The question is which of 11 crystals with the antifluorite structure has a minimum optical phonon frequency of 200.95 cm⁻¹, within 5.00 cm⁻¹. The minimum optical phonon frequency is calculated for one candidate at a time with LDA in GPAW.

Values of mean nearest-neighbour distance, known for each candidate from previous calculations, are summarised in the following table.

| candidate | mean nearest-neighbour distance (Å) |
|---|---|
| Al2Rh | 2.5038 |
| Mg2Si | 2.7106 |
| Al2Pt | 2.5368 |
| In2Sn | 3.0366 |
| Li2S | 2.4255 |
| Na2S | 2.7653 |
| Ga2Pd | 2.5284 |
| Mg2Ge | 2.7234 |
| Ga2Au | 2.6152 |
| Mg2Sn | 2.8839 |
| K2S | 3.1056 |

Previous calculations on crystals with the antifluorite structure mostly show a lower minimum optical phonon frequency for those with a larger mean nearest-neighbour distance. The search was guided accordingly.

The first candidate is In2Sn, for which 93.05 cm⁻¹ is obtained.

Too low a value is found, so the search moves to a smaller mean nearest-neighbour distance. For Mg2Si, with 2.7106 Å, 262.80 cm⁻¹ is obtained.

Fitting a straight line to the last two results gives a mean nearest-neighbour distance of about 2.8294 Å. So Mg2Sn is next, at 2.8839 Å. Its result is 196.10 cm⁻¹.

With this, the sought crystal is found, and no further candidates were calculated.